This search concerns NaLiNb2O6 (R3): which biaxial strain in the (0001) plane brings its minimum direct gap to 3.10 eV, within 0.01 eV? Each run is a calculation with PBEsol in SIESTA 5.4.2. Calculations are possible at -3.6, -2.4, -1.2 and 0 % and at no other settings.

At 0 %, the first calculation yields 3.06 eV.

The first value, obtained at the extreme setting, falls short of the target. Only one side is left open, and the next run, with −2.4 %, gives 3.15 eV.

Drawing a straight line through the last two results places the target at about −1.1 %. The run is made at −1.2 %, the nearest setting, and gives 3.11 eV.

The result lies within the tolerance of the target value, so the search is complete after three runs.

For reference, the runs are collected in the following table in the order carried out.

| strain (%) | minimum direct gap (eV) |
|---|---|
| 0 | 3.06 |
| −2.4 | 3.15 |
| −1.2 | 3.11 |